This entry identifies which of 8 crystals of space group R-3 has a maximum zone-centre phonon frequency without LO shift of 222.5 cm⁻¹, within 20.0 cm⁻¹. It calculates the maximum zone-centre phonon frequency without LO shift for one candidate at a time with PBE in Quantum ESPRESSO. Earlier calculations provide the bulk modulus of every candidate. The table shows these values.

```
candidate  bulk modulus (GPa)
Li2NbBiO6                 118
BePdF6                     56
Li2WGeO6                  160
AlGaF6                     37
Si                         80
Li2TaNbO6                 143
Li2TaSbO6                 148
CaPdBr6                    20
```

In earlier results for crystals of space group R-3, the maximum zone-centre phonon frequency without LO shift is mostly higher when the bulk modulus is higher. The candidates are chosen with this in mind. The first candidate is Si. Its maximum zone-centre phonon frequency without LO shift is 467.2 cm⁻¹. Since the value lies above the target, the search picks CaPdBr6, whose bulk modulus of 20 GPa is lower. It gives 226.8 cm⁻¹. This crystal is the one the search looks for, so the search stops here.